## Finding the share of Pt replaced by Pd that gives PtS (P4_2/mmc) a chosen volume per atom

We want the share of Pt replaced by Pd that brings the volume per atom of PtS (P4_2/mmc) to 19.338 Å³. A deviation of up to 0.010 Å³ is accepted. The runs use MACE-MPA-0, in MACE. Runs are only possible at 0, 25, 50, 75 and 100 %.

At 50 %, the starting point, the value is 19.203 Å³. This falls short of the target. One result alone does not show the direction, so the next run is at 75 %. It returns 19.279 Å³. A straight line through the last two runs reaches the target at about 94 %. The nearest setting available is 100 %. It gives 19.340 Å³. This meets the target of 19.338 Å³. We stop here.